Target: a minimum direct gap of 2.88 eV ± 0.01 eV for ZrTiO4 (P2_1/m). The setting varied is biaxial strain in the (100) plane, and each run is a PBE calculation in Quantum ESPRESSO 7.5. The available settings are limited to -1.5, -0.75, 0, +0.75 and +1.5 %.

Starting at 0 %, the value obtained is 2.82 eV.

As the result falls short of the target and one run cannot indicate the way to go, a further calculation is done at +1.5 %, with a result of 2.77 eV.

On a straight-line estimate the target falls at about −1.80 %, so the next run is at the nearest setting, −1.5 %. It gives 2.88 eV.

This meets the target within the tolerance, and the search finished after three runs.